The task was to find a crystal with an entropy at 298 K of 21.9 J/(K·mol of atoms), within 0.5 J/(K·mol of atoms), among 11 crystals that contain palladium. Calculations used PET-OMAD-S in UPET 0.3.1, one crystal after another.

We started from earlier results. The table gives the mean nearest-neighbour distance for each candidate.

| candidate | mean nearest-neighbour distance (Å) |
|---|---|
| Cd3Pd2 (P-3m1) | 2.7203 |
| Li2InPd (F-43m) | 2.7334 |
| PdRh (P4/mmm) | 2.7026 |
| CsRb3Pd2C4 (Cm) | 2.1660 |
| PdRu3 (Cu3Au type) | 2.6791 |
| HfAlPd2 (Heusler) | 2.7508 |
| ZrPdSn (half-Heusler) | 2.7303 |
| Au3Pd (Cu3Au type) | 2.8438 |
| Pd2Si (antifluorite) | 2.4468 |
| MgPdF6 (R-3) | 1.9266 |
| PdIr (P4/mmm) | 2.7098 |

We relied on a trend seen in crystals that contain palladium. Where the mean nearest-neighbour distance was larger, the entropy at 298 K was mostly higher too. The next candidate was picked on that basis.

First came Au3Pd. Its entropy at 298 K was 43.2 J/(K·mol of atoms). Too high. The next candidate needed a smaller mean nearest-neighbour distance. CsRb3Pd2C4 had 2.1660 Å and gave 37.1 J/(K·mol of atoms). Above the target. A crystal with a smaller mean nearest-neighbour distance was needed. We took MgPdF6 (1.9266 Å), which gave 21.9 J/(K·mol of atoms). That result lay within the tolerance. This was the crystal looked for, found after three runs.